### Finding the biaxial strain in the (001) plane at which Ga2InAs2P (Imm2) attains a chosen minimum direct gap

The aim here is to find at which biaxial strain in the (001) plane the minimum direct gap of Ga2InAs2P (Imm2) comes to 0.441 eV, within 0.005 eV. I answer this with PBE calculations in GPAW 26.7.0. For the geometries, I used structures relaxed beforehand with a different method, PBEsol. Calculations can be carried out only at the following settings: -3, -2, -1 and 0 %.

My first run used 0 % and gave a value of 0.395 eV.
My first run, at an end of the range of settings, fell short of the target. With every remaining setting on one side of it, I continued with -2 % and obtained 0.454 eV.
Since the results at -2 % and 0 % bracket the target, I chose -1 %, which lies between them. It gave 0.427 eV.
No available setting reached the target. The neighbouring settings -2 % and -1 % gave results on either side of 0.441 eV, but neither fell within the tolerance. The closer of the two was -2 %, with 0.454 eV, and a linear interpolation between them places the target at about -1.5 %.